## Search among crystals of two elements by density

Calculations with PBE+rVV10L in VASP 6.6.1 are made, candidate by candidate, to find which of 8 crystals of two elements reaches a density of 7.3 g/cm³ within 0.3 g/cm³. Known values of mean atomic mass for all candidates are given in the following table.

| candidate | mean atomic mass (u) |
|---|---|
| ScHf (Cmmm) | 111.7 |
| Si5Ge3 (P3m1) | 44.8 |
| BP (wurtzite) | 20.9 |
| IrSn2 (fluorite) | 143.2 |
| HfO2 (fluorite) | 70.2 |
| AuPd3 (Cu3Au type) | 129.1 |
| Cd3P2 (Pn-3m) | 79.8 |
| La3In (Cu3Au type) | 132.9 |

The choice is guided by earlier results for crystals of two elements, in which a higher mean atomic mass mostly came with a higher density.

1. A value of 3.0 g/cm³ is calculated for the first candidate, BP.
2. As the last value lies below the target, HfO2, with a higher mean atomic mass of 70.2 u, follows. It yields 10.8 g/cm³.
3. From a straight line through the two most recent points, a mean atomic mass of about 48.1 u is expected to meet the target. Among those left, Si5Ge3 (44.8 u) is nearest, and its result is 3.5 g/cm³.

For the target of 7.3 g/cm³, the mean atomic mass of the wanted crystal is placed between 44.8 u and 70.2 u by the results so far and the search rule. No remaining candidate was found in this range. Of the three runs made, the closest result was given by HfO2, at 10.8 g/cm³.